**Films that contain antimony: selection by electron affinity**

This section searches 13 films that contain antimony for a crystal with an electron affinity of 4.50 eV, allowing a deviation of 0.03 eV. Calculations with r2SCAN in VASP 6.6.1 are carried out for one candidate after another. The crystal structures were relaxed beforehand with a different method, PBEsol.

From earlier calculations, the band gap is known for every candidate. The values are shown below.

<table>
<tr><th>candidate</th><th>crystal structure</th><th>film</th><th>band gap (eV)</th></tr>
<tr><td>Sb4Te3Se3(010)</td><td>C2/m</td><td>8.3 Å</td><td>1.0</td></tr>
<tr><td>In2SbAs(010)</td><td>Cm</td><td>13.4 Å</td><td>0.9</td></tr>
<tr><td>AlInB2Sb4(010)</td><td>Cm</td><td>8.1 Å</td><td>0.5</td></tr>
<tr><td>AlIn2Sb2As(010)</td><td>Imm2</td><td>13.3 Å</td><td>0.9</td></tr>
<tr><td>InSb(10-10)</td><td>wurtzite</td><td>15.9 Å</td><td>0.7</td></tr>
<tr><td>Ga2In2SbAs3(11-20)</td><td>R3m</td><td>4.2 Å</td><td>1.7</td></tr>
<tr><td>Be5Sn5Sb6P4(110)</td><td>–</td><td>11 Å, P at the surface</td><td>0.2</td></tr>
<tr><td>ZnSnSbAs(110)</td><td>–</td><td>9 Å, As at the surface</td><td>0.4</td></tr>
<tr><td>AlInSbAs(11-20)</td><td>R3m</td><td>8.7 Å</td><td>1.2</td></tr>
<tr><td>GaInSbP(11-20)</td><td>P3m1</td><td>6.3 Å</td><td>0.4</td></tr>
<tr><td>In3SbAsP(010)</td><td>Imm2</td><td>10.9 Å</td><td>0.8</td></tr>
<tr><td>IrSbTe(010)</td><td>Pca2_1</td><td>12.8 Å</td><td>0.6</td></tr>
<tr><td>AlGaSbAs(11-20)</td><td>R3m</td><td>8.3 Å</td><td>1.0</td></tr>
</table>

Earlier results for films that contain antimony indicate that the band gap and the electron affinity mostly move in opposite directions. Candidates with a larger band gap are therefore expected to have a smaller electron affinity.

The first candidate is AlGaSbAs(11-20), whose electron affinity comes out as 4.09 eV.

The result lies below the target, so the search turns to AlInB2Sb4(010), whose band gap of 0.5 eV is smaller. Its calculated value is 4.35 eV.

The last two results, joined by a straight line, indicate a band gap of about 0.2 eV. The next candidate is therefore Be5Sn5Sb6P4(110), whose band gap of 0.2 eV is closest, and the calculation gives 4.73 eV.

The value exceeds the target. The next choice is ZnSnSbAs(110), which has a larger band gap of 0.4 eV, and the calculation gives 4.48 eV.

That result is within the tolerance, so this is the crystal that was sought.